Which of 11 crystals that contain strontium has a formation energy of −0.4672 eV/atom, within 0.1000 eV/atom? The formation energy is calculated with PBE in SIESTA for one candidate at a time. Earlier calculations give the following values of volume per atom for the candidates.

```
candidate                  volume per atom (Å³)
Sr2Ni2O5 (P4/mmm)                         12.60
BaSr2Nb3O9 (P4/mmm)                       13.61
SrTiO3 (I4/mcm)                           12.23
SrLi2TaNbS7 (Cmmm)                        20.63
BaSr2Ru3O9 (Cmmm)                         12.78
SrGa2In2 (Imm2)                           26.40
Sr2SO (P4/mmm)                            23.34
Sr5Si3 (I4/mcm)                           32.39
SrNbO3 (cubic perovskite)                 13.45
Sr2HfSnO6 (C2/m)                          14.00
Sr2AlCdBi4 (I-4m2)                        31.17
```

Among crystals that contain strontium, a larger volume per atom mostly goes with a higher formation energy, according to earlier results. The search uses this.

1. BaSr2Nb3O9 is calculated first: −3.0360 eV/atom.
2. That is too low. Next comes a crystal with a larger volume per atom: Sr2AlCdBi4, at 31.17 Å³. It gives −0.4604 eV/atom.

With a target of −0.4672 eV/atom, this crystal meets the criterion, and no further crystals are needed.